Among 14 crystals with the wurtzite structure I want to find one with a bulk modulus of 178.08 GPa, within 6.00 GPa. The bulk modulus is computed with SevenNet-l3i5 in SevenNet for one candidate after another.

From earlier calculations I already know the mean nearest-neighbour distance of each candidate:

| candidate | mean nearest-neighbour distance (Å) |
|---|---|
| CdTe | 2.8684 |
| InP | 2.5761 |
| CuI | 2.6184 |
| InSb | 2.8737 |
| SiC | 1.8924 |
| SiGe | 2.4174 |
| CuBr | 2.4638 |
| InAs | 2.6741 |
| InN | 2.1851 |
| AlN | 1.9010 |
| GaN | 1.9659 |
| SiSn | 2.6330 |
| HgS | 2.5997 |
| MgTe | 2.8181 |

Earlier results tell me that, for crystals with the wurtzite structure, the bulk modulus mostly goes down when the mean nearest-neighbour distance goes up. This guides which candidate I try next.

I start with HgS, whose bulk modulus comes out at 48.86 GPa. That is too low, so I turn to a crystal with a smaller mean nearest-neighbour distance: AlN, at 1.9010 Å. It gives 197.78 GPa. Drawing a straight line through the two latest points, I expect the target at a mean nearest-neighbour distance of about 1.9934 Å. I take GaN, at 1.9659 Å, the nearest one left, and obtain 175.07 GPa. This is close enough to the target of 178.08 GPa, so I stop here with this crystal after three runs.